In this example we search among 12 crystals that contain caesium. The goal is a maximum zone-centre phonon frequency without LO shift of 954 cm⁻¹, within 20 cm⁻¹. We run PET-MAD-S 1.6 calculations in UPET, one candidate after another. Earlier calculations give the mean nearest-neighbour distance of each candidate. The table below lists these values.

| candidate | structure | mean nearest-neighbour distance (Å) |
|---|---|---|
| CsScI4 | Cmmm | 3.02 |
| CsRbCl2 | P4/mmm | 3.47 |
| Cs2Pb2Br3Cl3 | Pmmm | 3.12 |
| Cs2BiSbTe4 | C2/m | 3.31 |
| CsY2CuS4 | Cmcm | 2.62 |
| CsH | CsCl type | 3.31 |
| CsRbSnI5Br | Imm2 | 3.09 |
| CsGeI2Br | P4/mmm | 3.11 |
| CsLiMoSe4 | F-43m | 2.64 |
| Cs2HF | R-3m | 3.05 |
| Cs2CdHgH6 | Fm-3m | 2.31 |
| Cs2Rb2BrCl3 | P4mm | 3.50 |

For crystals that contain caesium, a larger mean nearest-neighbour distance mostly goes with a lower maximum zone-centre phonon frequency without LO shift. Earlier results show this. It helps us pick the next candidate.

1. First we calculate CsRbCl2. The result is 157 cm⁻¹.
2. This falls short of the target. Next we look for a smaller mean nearest-neighbour distance. We take Cs2CdHgH6, whose mean nearest-neighbour distance is 2.31 Å. It yields 948 cm⁻¹.

Here we have found the crystal we were looking for. No more candidates need checking.